Search among crystals that contain zinc for a set maximum zone-centre phonon frequency without LO shift

Task: find which of 12 crystals that contain zinc has a maximum zone-centre phonon frequency without LO shift of 172.19 cm⁻¹, within 20.00 cm⁻¹. The maximum zone-centre phonon frequency without LO shift is calculated for one candidate at a time, with MACE-MPA-0 in MACE.

Earlier runs already give the volume per atom for all candidates. See the table.

```
candidate    structure  volume per atom (Å³)
Zn3CdHg2Se6         Cm                  27.1
Ti12Zn2TlSn      P-6m2                  17.3
Zn3SiSe           P3m1                  21.5
ZnNiBi2          P-3m1                  22.4
SrNdTaZnO6       F-43m                  13.0
Zn2TeSe             P2                  24.0
Zn4CdS5            R3m                  21.3
Ba2YZn4O8         Cmmm                  14.5
Mn2ZnFeC        P4/mmm                  11.5
Zn2CuO3           P3m1                  12.2
Sc2ZnGeO6        P-6m2                  11.7
V4ZnC3        P6_3/mmc                  10.5
```

Earlier results on crystals that contain zinc are used here. In that group, the maximum zone-centre phonon frequency without LO shift is mostly lower where the volume per atom is larger.

V4ZnC3 is calculated first and gives 629.74 cm⁻¹.

Too high. Next is a crystal with a larger volume per atom: Zn4CdS5, at 21.3 Å³. It gives 319.56 cm⁻¹.

By a straight line through the last two results, the target lies near 26.4 Å³ in volume per atom. Zn3CdHg2Se6 is closest at 27.1 Å³. It gives 191.97 cm⁻¹.

This crystal fits the target 172.19 cm⁻¹. The search ends here, after three runs.